The aim was to find the biaxial strain in the (001) plane at which the mean nearest-neighbour distance of WMoSi3Ge (P4mm) reached 2.593 Å, within 0.001 Å. This was determined by calculations with PBE in CP2K 2026.2. No settings other than 0, +1.2, +2.4 and +3.6 % could be used for the runs.

The first run, at 0 %, gave 2.616 Å. Because the opening run sat at an extreme of the range and its result exceeded the target, the search continued from the one side left open. Setting +2.4 % was tried next and yielded 2.602 Å. A straight line through the last two results reached the target at about +3.9 %. The nearest available setting was +3.6 %, which gave 2.593 Å. This met the target of 2.593 Å within the tolerance, and no further runs were made.